The question is which of 12 sheets that contain zirconium reaches an ionisation energy of 5.90 eV, within 0.05 eV. Candidates are calculated one after another using r2SCAN+rVV10 in VASP 6.6.1. Geometries come from an earlier relaxation with r2SCAN+D3(BJ). Earlier calculations give the band gap of every candidate:

```
candidate       form  band gap (eV)
Zr2HfSnS8   2 layers            1.2
ZrSe3       2 layers            0.7
ZrHf3Se3S5  2 layers            1.0
ZrMo2O8     2 layers            3.6
ZrSn3S8     2 layers            1.1
ZrIN        2 layers            1.7
ZrHf2TiS8   3 layers            0.9
ZrHfS4      3 layers            1.5
ZrHf4Se10   2 layers            0.8
ZrSnS4      3 layers            0.5
Zr2TiSe6    2 layers            0.3
ZrHf2Se6    2 layers            0.8
```

For sheets that contain zirconium, earlier calculations found a higher ionisation energy mostly where the band gap is larger. The next candidate is picked on that basis. A first calculation for ZrIN gives 6.15 eV. That is too high, so the next candidate should have a smaller band gap: ZrHfS4, with 1.5 eV, which gives 6.74 eV. For ZrHfS4 the value moved away from the target, against the rule of thumb. The band gap alone does not decide, and the search continues. Since the value is too high, ZrSe3 is tried next for its smaller band gap of 0.7 eV. It gives 5.62 eV. Following a straight line through the last two results, a band gap of about 0.9 eV should fit. ZrHf2TiS8, with 0.9 eV, is the nearest remaining and gives 6.57 eV. Since the value is too high, ZrHf4Se10 is tried next for its smaller band gap of 0.8 eV. It gives 5.90 eV. Done. ZrHf4Se10 gives 5.90 eV, within range of 5.90 eV, after five runs.